## Locating the pressure that sets the volume per atom of NbWO4 (Cmmm)

Calculations with PBE in VASP were used to find the pressure at which NbWO4 (Cmmm) has a volume per atom of 11.614 Å³, within 0.020 Å³. Calculations are available only at 0, 2, 4 and 6 GPa.

The initial run at 0 GPa resulted in 11.652 Å³. So far the result is too high. It is known that pressure lowers the volume per atom. The search therefore moves to 2 GPa. There the value is 11.563 Å³. The search ends without a suitable setting. The neighbouring settings 0 GPa and 2 GPa bracket the target of 11.614 Å³. Both results lie outside the tolerance. The nearer result is 11.652 Å³, obtained at 0 GPa. Linear interpolation places the target at about 0.9 GPa.